The question for this entry: at which biaxial strain in the (0001) plane does the minimum direct gap of WMoTe4 (P-6m2) reach 0.58 eV, within 0.01 eV? We answer it with LDA+SOC calculations in GPAW. Keep in mind that the geometries were taken from a rev-vdW-DF2 relaxation done beforehand. The setup allows runs at 0, +0.5, +1 and +1.5 % and at nothing in between.

The first run, at 0 %, gives 0.66 eV. The first run sat at one end of the available range and came out too high, so only settings on one side remain. The next run uses +1 % and gives 0.58 eV. This is within the tolerance, and the search is complete after two runs.